**Finding the biaxial strain in the (100) plane that gives NiB (Cmcm) a chosen volume per atom**

We want to find the biaxial strain in the (100) plane at which NiB (Cmcm) has a volume per atom of 7.68 Å³, within 0.01 Å³. To find it, we use calculations with PBEsol, carried out in the unnamed code. Calculations are available only at the following settings: -3.6, -2.4, -1.2 and 0 %.

The search begins at 0 %, where the result is 7.84 Å³.

The value so far is too high. Since stretching a crystal usually gives it more volume, the next setting should lie on the side this indicates, so we try -1.2 %. It gives 7.77 Å³.

A linear estimate from the last two runs puts the target at about -2.7 %. The nearest setting we can use is -2.4 %, and it gives 7.68 Å³.

This is within the tolerance of the target, so the search ends here.